## Which strain along [010] under uniaxial stress gives Na2TeH2O (Pm) the right volume per atom

Here we're looking for the strain along [010] under uniaxial stress that gives Na2TeH2O (Pm) a volume per atom of 18.37 Å³, within 0.02 Å³. The calculations are done with MACE-MPA-0 in MACE. The runs are limited to -3, -2, -1 and 0 %, with nothing in between.

At 0 %, the result is 18.70 Å³. So far the result is too high. The physics helps here: stretching a crystal usually gives it more volume. Following that, we pick -2 %, which comes out at 18.48 Å³. If you draw a straight line through the last two points, it reaches the target near -3.0 %. So we go to -3 %, the closest available, and get 18.37 Å³. That's within the tolerance of the target, so we can stop here.